This search looks for the share of N replaced by B at which the lattice parameter c of Ti3CN2 (P-3m1) equals 7.4067 Å, to within 0.0070 Å. All runs are done with PBE in the unnamed plane-wave code. A run can be set up at 0, 5.56, 12.5 and 25 %, but not at any other setting.

A first run at 5.56 % gives 7.4230 Å. The value is too high. With only one run the direction is unknown, so the next run is at 0 %. It gives 7.4049 Å. This is within the tolerance. The search is complete.